Among 8 crystals of space group P6_3/mmc that contain bismuth, which one has a density of states near the Fermi level of 1.178 states/eV per atom? The tolerance is 0.030 states/eV per atom. Candidates are calculated one after another with PBEsol in VASP. The table below lists the mean atomic mass of each candidate, which is already known.

```
candidate  mean atomic mass (u)
Zr3Bi                    120.66
Zn2Bi                    113.25
Au2Bi                    200.97
Cd2Bi                    144.60
Ti3Bi                     88.15
TiCuBi                   106.80
NaBi3                    162.48
Pt2Bi3                   203.42
```

For crystals of space group P6_3/mmc that contain bismuth, earlier results link the mean atomic mass and the density of states near the Fermi level. Where the mean atomic mass is higher, the density of states near the Fermi level is mostly lower. This guides the selection. The calculation for Ti3Bi comes first. It yields 1.501 states/eV per atom. The value is above the target. The next candidate needs a higher mean atomic mass. Zr3Bi has 120.66 u and gives 1.193 states/eV per atom. This crystal fulfils the target of 1.178 states/eV per atom. The search is complete.